### The pressure at which B2PN (P-6m2) reaches a target density

The density of B2PN (P-6m2) is calculated at several values of pressure with rev-vdW-DF2 in VASP, until it reaches 2.41 g/cm³ to within 0.02 g/cm³. Results can only be obtained for 0, 1.5, 3, 4.5 and 6 GPa.

The initial calculation, at 4.5 GPa, returns 2.35 g/cm³.

At this stage the result is too low. It is known that pressure raises the density, so the search moved to 6 GPa, which gave 2.41 g/cm³.

This lies within the tolerance, so the search ends here.